Find the pressure that brings the minimum direct gap of LiZnP (half-Heusler) to 1.84 eV within 0.04 eV. Calculations use LDA in ABINIT 10.8.3. The runs are restricted to 0, 3, 6, 9 and 12 GPa, and no other settings are available.

The first run, at 0 GPa, gives 1.76 eV. Since the first run was already at an end of the range and came out too low, all remaining settings lie on one side. 3 GPa is next and gives 1.97 eV. Between the neighbouring settings 0 GPa and 3 GPa the result passes 1.84 eV, but neither comes within the tolerance. The best available is 0 GPa, giving 1.76 eV. Drawing a straight line between the two results, the target would be reached at about 1.1 GPa.